Which of these 10 crystals that contain aluminium reaches an effective electron mass of 0.597 mₑ, within 0.020 mₑ? Candidates are calculated singly with PBE in Quantum ESPRESSO 7.5.

Start from band gap, known for each candidate from earlier calculations.

| candidate | band gap (eV) |
|---|---|
| Ba3AlPO7 (P6_3mc) | 3.4 |
| Al2Ga2SnO8 (C2/m) | 2.5 |
| NbAlO4 (I4_1/a) | 2.9 |
| AlGa3Se6 (Cm) | 0.7 |
| AlGa2In2N5 (C222) | 0.7 |
| AlGa2InO6 (P-3m1) | 2.0 |
| YScAl2N4 (Pm) | 2.3 |
| Sc2Al2GaInN6 (Amm2) | 0.8 |
| K4LiAlF8 (C2/m) | 5.7 |
| Al4As3P (P3m1) | 1.6 |

Guide: in earlier results for crystals that contain aluminium, the effective electron mass is mostly larger where the band gap is larger.

Calculating Al2Ga2SnO8 first yields an effective electron mass of 0.319 mₑ.

The result is below the target, so we move to a larger band gap and take Ba3AlPO7, at 3.4 eV. Result: 0.515 mₑ.

Since the value is too low, K4LiAlF8 follows, its band gap being larger at 5.7 eV. It yields 0.607 mₑ.

This crystal meets the tolerance and ends the search.